At which strain along [11-20] under uniaxial stress does the volume per atom of Cd3HgS4 (P3m1) reach 25.50 Å³, within 0.01 Å³? We answer this with r2SCAN calculations in VASP. Runs are restricted to -2, -1, 0, +1 and +2 %, and no other settings can be requested.

At 0 %, the calculation gives 25.65 Å³. So far the result is too high. It is known that stretching a crystal usually gives it more volume, so -1 % is the next setting to try. It gives 25.58 Å³. A straight line through the last two runs reaches the target at about -2.1 %. The nearest available setting is -2 %, which gives 25.50 Å³. This is within the tolerance, so the search ends.

The runs discussed on this page are summarised in the table below, in the order they were made.

```json
[
  {"strain (%)": 0, "volume per atom (Å³)": 25.65},
  {"strain (%)": -1, "volume per atom (Å³)": 25.58},
  {"strain (%)": -2, "volume per atom (Å³)": 25.50}
]
```